Finding the biaxial strain in the (11-20) plane at which HfZn2SnO6 (R3) reaches a target mean nearest-neighbour distance

We sought the biaxial strain in the (11-20) plane at which the mean nearest-neighbour distance of HfZn2SnO6 (R3) reaches 2.0237 Å, within 0.0008 Å, using SevenNet-0 calculations in SevenNet. Within this study, runs can be made at -2.4, -1.2, 0, +1.2 and +2.4 % and at no other setting.

Our initial setting of 0 % gives 2.0309 Å. At this stage the result was too high. It is known that stretching a crystal usually moves its atoms apart, so −2.4 % was chosen next, giving 2.0162 Å. From a straight line through the two most recent points, the target lies at roughly −1.2 %. At −1.2 %, the closest setting available, we obtain 2.0235 Å. Since this result is within the tolerance, no further runs were needed. In total, the search took three runs.

Below, each run discussed in this section is listed in the sequence in which it was made.

<table>
<tr><th>strain (%)</th><th>mean nearest-neighbour distance (Å)</th></tr>
<tr><td>0</td><td>2.0309</td></tr>
<tr><td>−2.4</td><td>2.0162</td></tr>
<tr><td>−1.2</td><td>2.0235</td></tr>
</table>